Using r2SCAN+rVV10 in the unnamed plane-wave code, I look for the biaxial strain in the (001) plane at which the in-plane stress of Ni5Pt2IrSi8 (Pm) equals 8.6 GPa, within 0.9 GPa. For this exercise, runs are possible at -2.4, -1.2, +1.2 and +2.4 % only.

I begin with −1.2 %, which yields −4.8 GPa.

The current result is too low. I use the fact that more stretching needs more tensile stress to choose the side, and run +2.4 %. The result is 8.1 GPa.

This meets the target of 8.6 GPa within the tolerance, and the search stops.